The target is a volume per atom of 24.407 Å³ for Na6AsPSe8 (P-4), within 0.040 Å³. The setting to vary is the biaxial strain in the (001) plane. Each run uses PBEsol in GPAW 26.7.0. The available settings are -1.5, -0.75, 0, +0.75 and +1.5 %. No others can be used.

At 0 %, the first run yields 23.972 Å³.
The value so far is too low. We know that stretching a crystal usually gives it more volume. The next setting is therefore +1.5 %. It gives 24.417 Å³.
This is within the tolerance. The search ends.
Interpolated between runs, the exact target of 24.407 Å³ lies near +1.466 %.